Let's find, for Ni3Sn4 (C2/m), the biaxial strain in the (100) plane at which the mean nearest-neighbour distance is 2.5784 Å, allowing 0.0020 Å either way. The calculations are done with PET-OMat-S in UPET. The runs available to us cover -3, -2, -1 and 0 %, and nothing in between.

At 0 %, the first calculation comes out at 2.6030 Å.

So far the result is too high. We know that stretching a crystal usually moves its atoms apart. That points us to -2 %, which comes out at 2.5789 Å. And that does it. At -2 % the value is 2.5789 Å, close enough to 2.5784 Å, and it took two runs.